Biaxial strain in its plane as a route to a target band gap in MoTeSe (single layer)

At which biaxial strain in its plane does the band gap of MoTeSe (single layer) reach 1.07 eV, within 0.03 eV? Calculations with PBE+SOC in FLEUR answer this. Prior to the calculations, PBEsol was used to relax the crystal structures. Runs could be performed at 0, +1.2, +2.4 and +4.8 % and at no other settings.

At +4.8 %, the first run yields 0.69 eV.

With the first run placed at the extreme end of the range and its result too low, the search could only move in one direction. +2.4 % was therefore tried next, giving 1.06 eV. The result falls within the tolerance, which concluded the search.